For TiO2 (rutile), I want the share of Ti replaced by Hf that puts the volume per atom at 11.352 Å³, within 0.100 Å³. The runs use r2SCAN+D3(BJ) in the unnamed plane-wave code. I can give results for 0, 25, 50, 75 and 100 % only, since these are the settings at which runs are possible.

Starting at 0 %, I get 10.317 Å³.

The first run uses the setting at one end of the range and gives a value that is too low. Only settings on one side remain, so 50 % comes next. It gives 11.399 Å³.

That is close enough to the target of 11.352 Å³, and the search ends here.

Exactly 11.352 Å³ would correspond to about 47.8 %, interpolated between the runs.